**Selection of a crystal by shear modulus from crystals of four elements**

The aim is to find which of 15 crystals of four elements has a shear modulus of 76.7 GPa, within 4.0 GPa. The shear modulus is calculated with PBE in GPAW, one candidate at a time. The volume per atom of each candidate is known from earlier calculations:

```
candidate	volume per atom (Å³)
CsKSnCl6 (F-43m)	31.908
SrTi2PbO6 (Fm-3m)	12.383
Cd4Te2SeS (Pm)	31.653
AlIn2As2P (Cm)	26.231
Zn2CdHgS4 (P3m1)	23.198
CsPbBr2Cl (P4/mmm)	41.315
Li2ZnCdAs2 (P-4m2)	19.398
Cs2CaZnBr6 (Fm-3m)	34.420
Ca2WSeO8 (I-4)	13.230
CsRb3H2Br2 (I4/mmm)	39.648
TiGe2SnO6 (P4/mmm)	12.463
Sr2HfGeO6 (Fm-3m)	12.751
Ba6SiGeI4 (Fdd2)	45.346
SrMoGeO6 (P312)	13.801
CsRbGeF6 (F-43m)	20.225
```

For crystals of four elements, earlier results show that a larger volume per atom mostly goes with a lower shear modulus, and the choice of candidates follows this. The shear modulus of Li2ZnCdAs2, the first candidate, comes out as 34.0 GPa. The result is too low. Next is SrTi2PbO6, whose volume per atom is smaller (12.383 Å³), giving 99.0 GPa. A linear estimate from the last two results gives a volume per atom of about 14.790 Å³. The closest remaining candidate, SrMoGeO6 at 13.801 Å³, yields 38.8 GPa. This is too low, so a crystal with a smaller volume per atom is next: TiGe2SnO6, at 12.463 Å³. It gives 74.9 GPa. The result meets the target of 76.7 GPa within tolerance, and the search ends with this crystal after four runs.